**Search for the share of Ni replaced by Pd that gives ScNiSb (half-Heusler) a target Poisson's ratio**

At which share of Ni replaced by Pd does ScNiSb (half-Heusler) have a Poisson's ratio of 0.24? A deviation of up to 0.01 is accepted. The search uses PBEsol calculations run in VASP. Only the settings 0, 25, 50, 75 and 100 % are available for runs.

At 75 %, the first run gives 0.29.
This value is too high. One run does not show which way to go. A second run is therefore made at 25 %. It gives 0.26.
The last step went the right way but not far enough. The next run is at 0 %, further on. It gives 0.24.
This lies within the tolerance. The search ends after three runs.